Among 9 crystals of two elements, the aim was a density of 7.51 g/cm³ to within 0.20 g/cm³. Each candidate was calculated in turn with PBE in VASP. For guidance, the mean atomic mass was already available for every candidate, as listed.

```json
[
  {"candidate": "CdF2 (P6_3/mmc)", "mean atomic mass (u)": 50.14},
  {"candidate": "TlB (zinc blende)", "mean atomic mass (u)": 107.59},
  {"candidate": "BC7 (P-43m)", "mean atomic mass (u)": 11.86},
  {"candidate": "BN (P2_1/m)", "mean atomic mass (u)": 12.41},
  {"candidate": "GdN (zinc blende)", "mean atomic mass (u)": 85.63},
  {"candidate": "Al2N (P-3m1)", "mean atomic mass (u)": 22.66},
  {"candidate": "Sc2Br (I4/mmm)", "mean atomic mass (u)": 56.61},
  {"candidate": "CoSi (P6/mmm)", "mean atomic mass (u)": 43.51},
  {"candidate": "Na2Ga (I4_1/amd)", "mean atomic mass (u)": 38.57}
]
```

In earlier results for crystals of two elements, the density was mostly higher when the mean atomic mass was higher. The candidates were chosen with this in mind.

The density of Sc2Br, the first candidate, was 3.18 g/cm³.

Since the result was too low, we chose TlB, with a higher mean atomic mass of 107.59 u. It gave 8.65 g/cm³.

The linear estimate pointed to a mean atomic mass of about 96.97 u. Among the remaining candidates, GdN was nearest with 85.63 u, and it gave 7.47 g/cm³.

This was the crystal being looked for, and the search ended there.